There are 10 crystals with the zinc-blende structure to choose from. We want one with a lattice parameter a of 6.1486 Å, give or take 0.0700 Å. We calculate one candidate at a time with MACE-MPA-0 in MACE 0.3.16.

We already know the mean atomic mass for all candidates. The table shows these values.

```
candidate  mean atomic mass (u)
LaAs                     106.92
SrO                       51.81
ZnO                       40.69
SnC                       65.36
AlSb                      74.37
ZnSe                      72.18
GeSb                      97.19
CdS                       72.23
PbTe                     167.40
ScAs                      59.94
```

Among crystals with the zinc-blende structure, a higher mean atomic mass mostly goes with a larger lattice parameter a. This is known from earlier results. It guided my choice.

Our first candidate is ZnO, with a calculated lattice parameter a of 4.6323 Å.

That value is too low. We move to a higher mean atomic mass and take LaAs, whose mean atomic mass is 106.92 u. The result is 6.8100 Å.

Fitting a straight line to the last two results, we expect the target at a mean atomic mass of about 86.80 u. The best match left is GeSb, with 97.19 u. This gives 6.4525 Å.

The last two results give a linear estimate of about 88.92 u for the mean atomic mass. Among those left, AlSb is nearest, at 74.37 u. It gives 6.2085 Å.

This result is within the tolerance, so the search is over. This is the crystal we wanted.